This search looks for the biaxial strain in the (001) plane that gives ZrAlCN (P4/mmm) an in-plane stress of 3.3 GPa. The tolerance is 0.8 GPa. Each run uses PBEsol in VASP. Only -1.5, -0.75, +0.75 and +1.5 % can be used. Other settings are not available for runs.

The first run is at -0.75 %. It gives -4.1 GPa.
So far the result is too low. Since more stretching needs more tensile stress, the search moves to +1.5 %. That run gives 7.2 GPa.
A straight line through the last two runs reaches the target at about +0.72 %. The nearest available setting is +0.75 %. It gives 3.8 GPa.
This lies within the tolerance. The search took three runs.